**Which pressure gives SiO2 (P3_221) the wanted lattice parameter c**

At which pressure does SiO2 (P3_221) have a lattice parameter c of 5.11 Å, within 0.01 Å? The calculations below, done with non-SCC DFTB in DFTB+, answer this. We can only run the calculations at 0, 1.5, 3 and 6 GPa.

The first setting is 1.5 GPa. The result is 5.24 Å. The value so far is too high. Since pressure usually shortens the lattice parameters, the next run was 6 GPa, which gave 5.11 Å. The result is within the tolerance. The search is finished after two runs.